We seek the thickness of a film with (11-20) faces that brings the mean nearest-neighbour distance of ZrNbCN (P3m1) to 2.10 Å. The tolerance is 0.01 Å. Calculations use PBEsol in Quantum ESPRESSO 7.5. Calculations are available only at 4.7, 6.2, 7.8 and 9.4 Å.

The first run, at 9.4 Å, gives 2.14 Å. The search began at an end of the available settings. That result exceeds the target. The next candidate is 7.8 Å, on the only side left. It yields 2.13 Å. The value moved the right way but not far enough. Going on to 6.2 Å gives 2.10 Å. The result lies within the tolerance. The search ends after three runs.

The following table gives every run in sequence.

| thickness (Å) | mean nearest-neighbour distance (Å) |
|---|---|
| 9.4 | 2.14 |
| 7.8 | 2.13 |
| 6.2 | 2.10 |